# Which of the crystals of space group I4_1/amd reaches the wanted mean nearest-neighbour distance

Which of 13 crystals of space group I4_1/amd has a mean nearest-neighbour distance of 2.3889 Å, within 0.0500 Å? The mean nearest-neighbour distance is calculated with r2SCAN in VASP 6.6.1, one candidate at a time.

The mean atomic mass of every candidate is known beforehand:

| candidate | mean atomic mass (u) |
|---|---|
| LiInSe2 | 69.9 |
| LiInS2 | 46.5 |
| LiLuO2 | 53.5 |
| Sn | 118.7 |
| LiInO2 | 38.4 |
| MgCuO2 | 30.0 |
| LuPO4 | 45.0 |
| ZrO2 | 41.1 |
| CaZnO2 | 34.4 |
| NaBiTe2 | 121.8 |
| MgHfN2 | 57.7 |
| Pb | 207.2 |
| LiBiTe2 | 117.8 |

Previous results for crystals of space group I4_1/amd suggest a link: a higher mean atomic mass mostly comes with a larger mean nearest-neighbour distance. The choice of candidates follows this.

The search starts with LiInO2, which gives 2.1710 Å. Too low. The search moves to a higher mean atomic mass and takes MgHfN2 (57.7 u). Its result is 2.1895 Å. The result is below the target. A crystal with a higher mean atomic mass is next, LiInSe2 at 69.9 u, and it gives 2.6966 Å. The search ends without a match. Based on the results so far and the rule that guided the search, the wanted crystal should have a mean atomic mass between 57.7 u and 69.9 u. None of the untried candidates falls in that range. The closest result was that of MgHfN2, at 2.1895 Å.